**The density of Na2Zn2O3 (P4_32_12) as a function of biaxial strain in the (100) plane: locating a target value**

The aim here is to find the biaxial strain in the (100) plane at which the density of Na2Zn2O3 (P4_32_12) comes to 4.09 g/cm³, within 0.01 g/cm³. Each step is a PBEsol calculation run in VASP. Calculations are available only at -1, 0, +1 and +2 %, so the answer has to be one of these settings.

Starting at 0 %, we find 4.17 g/cm³. The value so far is too high. Since stretching a crystal usually lowers its density, the next setting to try is +1 %, which gives 4.13 g/cm³. Fitting a straight line to the last two runs puts the target at about +2.0 %. We take +2 %, as close as we can get, and find 4.09 g/cm³. We have thus reached 4.09 g/cm³ within the tolerance, and the search finishes here.

All of the calculations mentioned so far appear below, listed in the order in which they were run.

```
strain (%)  density (g/cm³)
0                      4.17
1                      4.13
2                      4.09
```